The biaxial strain in the (0001) plane at which the birefringence of SiO2 (P3_121) reaches -0.0004, within 0.0008, is sought by calculations with LDA in the unnamed plane-wave code. No settings other than 0, +1.2, +2.4 and +3.6 % were considered in the runs.

The first calculation, at 0 %, results in 0.0107. The first run was made at the extreme setting and gave a value that is too high, so only settings on one side remain. The next run, at +2.4 %, gives 0.0022. A linear estimate from the last two runs places the target at about +3.1 %, so the nearest available setting, +3.6 %, is used. It gives -0.0019. No available setting gives a value within the tolerance. The target of -0.0004 lies between the results for +2.4 % and +3.6 %, which are neighbours. Of these, +3.6 % is closer, at -0.0019, and a linear estimate places the target at about +3.2 %.